Calculations with PBE0 in VASP are used to find, among 14 crystals that contain germanium, a crystal with a band gap of 1.810 eV, within 0.060 eV. The candidates are treated one at a time. Structural relaxation had been carried out beforehand with rVV10, and the resulting structures were used without further change. The table below gives the mean atomic mass of the candidates, known before the search begins.

| candidate | structure | mean atomic mass (u) |
|---|---|---|
| ScGe2SbSe5 | P3m1 | 78.5 |
| GeSnBi4S8 | C2/m | 91.7 |
| GeSnBi4Te8 | C2/m | 146.3 |
| Sc2Ge2Se5 | P-3m1 | 70.0 |
| Ge2Sn2TeS5 | P2_1 | 67.1 |
| GeSnS3 | P2_1/c | 57.5 |
| Sc2Ge2Te5 | P-3m1 | 97.0 |
| In3GeSbSe7 | P3m1 | 91.0 |
| ScGe2SbS5 | P3m1 | 52.5 |
| GeS | Pnma | 52.3 |
| ScGe2SbTe5 | P3m1 | 105.6 |
| GeSnC2 | P-6m2 | 53.8 |
| MgGe3O4 | Amm2 | 38.3 |
| Ge4Sn4Te9S3 | P1 | 100.5 |

In selecting candidates, use is made of the observation, based on earlier results for crystals that contain germanium, that a higher mean atomic mass is mostly associated with a smaller band gap.

The first candidate is GeS, with a band gap of 2.695 eV. The result is above the target, which points to a crystal with a higher mean atomic mass. For Sc2Ge2Te5, with a mean atomic mass of 97.0 u, the value obtained is 1.758 eV. This crystal is therefore the one that was sought, and the search ends after two runs.